Which of 10 crystals that contain titanium has a band gap of 1.235 eV, within 0.090 eV? We calculated the band gap with PBEsol in GPAW with local orbitals, one candidate at a time. The structures used here had been relaxed with r2SCAN. The known mean atomic mass of every candidate is listed below.

| candidate | mean atomic mass (u) |
|---|---|
| TiCu2HgS4 (I-42m) | 62.97 |
| TiO2 (Pbca) | 26.62 |
| ZrTiS4 (R-3m) | 44.56 |
| TiAlCuPt (F-43m) | 83.37 |
| PbTiO3 (I4/m) | 60.61 |
| TiTaSi2 (P-6m2) | 71.25 |
| HfTiGe2O8 (C2/m) | 41.63 |
| TiAlAgTe4 (I-4) | 99.02 |
| Ti2SiSnO8 (Imm2) | 30.88 |
| BaTiF6 (R-3m) | 37.40 |

For crystals that contain titanium, earlier results show that the band gap is mostly smaller where the mean atomic mass is higher. The search made use of this.

ZrTiS4 was calculated first. It gives 0.000 eV.

The value is too low. The next candidate, TiO2, has a lower mean atomic mass of 26.62 u and gives 2.209 eV.

A straight line through the last two results puts the target at a mean atomic mass of about 34.53 u. Of the remaining candidates, BaTiF6 comes nearest (37.40 u). It gives 4.327 eV.

The result for BaTiF6 moved away from the target, against the rule of thumb. The mean atomic mass is not all that counts. To lower the result, we chose HfTiGe2O8, whose mean atomic mass is higher (41.63 u). This gives 1.251 eV.

The result lies within the tolerance. This crystal is the one sought for a target of 1.235 eV, found after four runs.